MgCdSn2O6 (R3): setting the density by way of the biaxial strain in the (11-20) plane

The question here is at which biaxial strain in the (11-20) plane the density of MgCdSn2O6 (R3) reaches 6.210 g/cm³, within 0.010 g/cm³, and we answer it with PBE calculations in VASP. What we have to work with is a fixed set of settings, namely -1.5, -0.75, 0, +0.75 and +1.5 %.

The first run is at +1.5 %, and it comes out at 6.091 g/cm³. The value so far is too low, and since stretching a crystal usually lowers its density, the next setting to try is +0.75 %, which gives 6.147 g/cm³.

A straight line through the last two runs reaches the target at about −0.09 %. The nearest setting we can use is 0 %, and it gives 6.205 g/cm³. That is within the tolerance of the target, so the search stops here.